At which biaxial strain in the (0001) plane does the mean nearest-neighbour distance of BiTe (P-3m1) reach 3.097 Å, within 0.002 Å? Calculations with LDA in CP2K answer this. The search is limited to the settings -1.2, 0, +1.2 and +2.4 %, since runs are possible there and nowhere else.

Starting at 0 %, the calculation gives 3.081 Å. The current result is too low, and stretching a crystal usually moves its atoms apart. The search therefore continues with +2.4 %, which gives 3.103 Å. A linear estimate from the last two runs points to about +1.7 %. The closest setting on offer is +1.2 %. It gives 3.092 Å. The target of 3.097 Å falls between two neighbouring settings, +1.2 % and +2.4 %. Neither result is close enough. The closer of the two is +1.2 %, which gives 3.092 Å. Drawing a straight line between the results, the target corresponds to about +1.7 %.